# Screening of crystals that contain aluminium by band gap

Task: among 14 crystals that contain aluminium, find one with a band gap of 1.77 eV ± 0.20 eV. Candidates are calculated one by one with rSCAN in VASP. The crystal structures had been relaxed beforehand with PBEsol. The candidates are listed with their known mean atomic masses:

\begin{tabular}{lr}
\hline
candidate & mean atomic mass (u) \\
\hline
Al2CdS4 (I-4) & 42 \\
Al5InAs3P3 (P1) & 47 \\
ScAl2 (cubic Laves) & 33 \\
InAlSb2 (P-4m2) & 96 \\
Al2O3 (R3m) & 20 \\
Al4GaSbAs4 (R3m) & 60 \\
Al2CoRu (P4/mmm) & 53 \\
La6AlInN2 (Fm-3m) & 100 \\
Nb3AlPtMo3 (Pmm2) & 99 \\
Al2GaN3 (P6\_3mc) & 28 \\
Al2In2BiSbAs2 (Pmm2) & 96 \\
LuScAl2O6 (P-3m1) & 37 \\
TaNbAl6 (C2/m) & 54 \\
YSc2AlO6 (P-6m2) & 30 \\
\hline
\end{tabular}

The selection was guided by earlier results for crystals that contain aluminium, according to which those with a higher mean atomic mass mostly have a smaller band gap. First run, Al2In2BiSbAs2: band gap 0.15 eV. Since the result is too low, Al4GaSbAs4 follows, its mean atomic mass being lower at 60 u. It gives 0.76 eV. Too low. Next is Al2CdS4, whose mean atomic mass is lower (42 u). Result: 3.51 eV. Linear estimate: mean atomic mass about 53 u. The closest remaining candidate is Al2CoRu, at 53 u. Result: 0.00 eV. From a straight line through the latest two points, a mean atomic mass of about 47 u is expected. Al5InAs3P3 (47 u) is calculated next: 1.80 eV. This crystal is the one sought, and the search ends here.